Tuning the mean nearest-neighbour distance of HfWO4 (Cmmm) by biaxial strain in the (001) plane

At which biaxial strain in the (001) plane does the mean nearest-neighbour distance of HfWO4 (Cmmm) reach 2.0391 Å, within 0.0007 Å? This is answered here by calculations with PBE in SIESTA 5.4.2. For reference, the available settings are -1.5, -1, -0.5 and 0 %, and no others.

The first run, at -0.5 %, gives 2.0406 Å. The value so far is too high. Since stretching a crystal usually moves its atoms apart, the next run moves to -1 %, which gives 2.0370 Å. Neither -1 % nor -0.5 % gives a result within the tolerance, although the target of 2.0391 Å lies between them and they are neighbours. The closer of the two is -0.5 %, at 2.0406 Å. Linear interpolation puts the target at about -0.71 %.